# Selecting among crystals that contain arsenic by entropy at 298 K

Target: an entropy at 298 K of 33 J/(K·mol of atoms), within 1 J/(K·mol of atoms), among 11 crystals that contain arsenic. Each candidate is calculated with PET-OMAD-S in UPET, one after the other.

Each candidate's mean atomic mass is available in advance and appears in the table below.

| candidate | mean atomic mass (u) |
|---|---|
| Li2ZnCdAs2 (P-4m2) | 56.9 |
| NbAs (I4_1md) | 83.9 |
| SrAs2O6 (P-31m) | 37.1 |
| GaB3As4 (P-43m) | 50.2 |
| Al3BAs4 (R3m) | 48.9 |
| Al2InAs2N (I-4m2) | 55.4 |
| Ga4AsP3 (P-4m2) | 55.8 |
| Ga3AsP2 (Imm2) | 57.7 |
| Al2SbAs (P3m1) | 62.7 |
| Y4As3P (Pm-3m) | 76.4 |
| Li3As (P6_3/mmc) | 23.9 |

Earlier results for crystals that contain arsenic show that those with a higher mean atomic mass mostly have a higher entropy at 298 K. The search uses this to choose the next candidate. First calculated is Al2SbAs. Its entropy at 298 K comes out as 31 J/(K·mol of atoms). The result is too low, so the next candidate has a higher mean atomic mass: Y4As3P, with 76.4 u. It gives 33 J/(K·mol of atoms). The result is close enough to the target, and the search stops at this crystal.